The task is to pick from 11 crystals that contain titanium one whose mean nearest-neighbour distance is 2.72 Å, to within 0.03 Å. I run PBE calculations in VASP 6.6.1 for one candidate after another. Known in advance is the mean atomic mass of each candidate, as follows.

| candidate | structure | mean atomic mass (u) |
|---|---|---|
| Ti3GeO8 | C2 | 29 |
| TiAg | C2/m | 78 |
| TiCdSb2 | P3m1 | 101 |
| Ti2ZnPd | P4/mmm | 67 |
| TiTe2 | CdI2 type | 101 |
| TiZnCu2S4 | I-4 | 46 |
| ZrTiSn2O6 | P4mm | 47 |
| TiGe | P6_3/mmc | 60 |
| Ti2AlIn3O9 | P-3m1 | 41 |
| Ti2CrWN4 | P-3m1 | 48 |
| TiAl3Co2 | P-3m1 | 41 |

Among crystals that contain titanium, a higher mean atomic mass has mostly gone with a larger mean nearest-neighbour distance in earlier results, and this guides my choice.

1. I start with TiCdSb2, whose mean nearest-neighbour distance comes out as 2.80 Å.
2. Too high. I move to a lower mean atomic mass and choose TiAg (78 u), which gives 2.81 Å.
3. The value for TiAg moved the wrong way. The mean atomic mass is clearly not the only thing that counts, and I continue. To bring the value down I need a lower mean atomic mass, so I calculate Ti2ZnPd (67 u) and find 2.73 Å.

This is the crystal I was looking for, found after three runs.